### Finding the strain along the line at right angles to a shortest lattice vector under uniaxial stress for a target minimum direct gap in GaIn3Se4 (single layer)

We look for the strain along the line at right angles to a shortest lattice vector under uniaxial stress at which GaIn3Se4 (single layer) has a minimum direct gap of 2.08 eV. A deviation of up to 0.02 eV is accepted. The calculations use HSE06@PBE in GPAW 26.7.0. The geometries come from an earlier relaxation with PBE, a separate method. We can run calculations at the following settings only: 0, +1.2, +2.4 and +4.8 %.

At 0 %, the first run gives 2.18 eV.

With the starting setting at the edge of what is available and its result above the target, the search can only proceed in one direction. It moves to +2.4 %, where the calculation returns 2.00 eV.

A straight line through the last two runs reaches the target at about +1.3 %. The nearest available setting is +1.2 %. It gives 2.09 eV.

The result lies within the tolerance. The search took three runs in total.